Which of 11 crystals of space group Pbcn has a density of 16.56 g/cm³, within 0.30 g/cm³? The density is calculated with SevenNet-0 in SevenNet, one candidate at a time.

For all candidates, the mean atomic mass is known in advance. The values are as follows.

```
candidate  mean atomic mass (u)
W2C                         127
NbAlO4                       31
Ir2Se3                      124
ZrSe2                        83
MgNb2O6                      34
ZnF2                         34
SiO2                         20
ZrO2                         41
ZrS2                         52
In2O3                        56
TaAlO4                       45
```

The choice is guided by earlier results for crystals of space group Pbcn. In these, a higher mean atomic mass mostly accompanies a higher density.

Starting with ZnF2, the result is 4.75 g/cm³.

The value lies below the target. Next comes Ir2Se3, which has a higher mean atomic mass, namely 124 u, and gives 11.11 g/cm³.

The result falls short of the target. The next candidate should have a higher mean atomic mass, and W2C, at 127 u, is chosen. It yields 16.61 g/cm³.

The result matches the target of 16.56 g/cm³ within the tolerance. This crystal is the one looked for.